At what strain along [110] under uniaxial stress does the density of PtW (P4/mmm) reach 20.220 g/cm³, within 0.008 g/cm³? This is determined by calculations with optB88-vdW in CP2K. The runs are restricted to the settings -4.5, -3, -1.5 and 0 %. Intermediate values cannot be computed.

The initial run at 0 % gives a value of 20.158 g/cm³. As stretching a crystal usually lowers its density, and the present result is too low, the setting -1.5 % lies on the appropriate side. Its run gives 20.223 g/cm³. The result lies within the tolerance of the target value, so the search is complete after two runs. For exactly 20.220 g/cm³, interpolation between the runs gives a setting of about -1.43 %.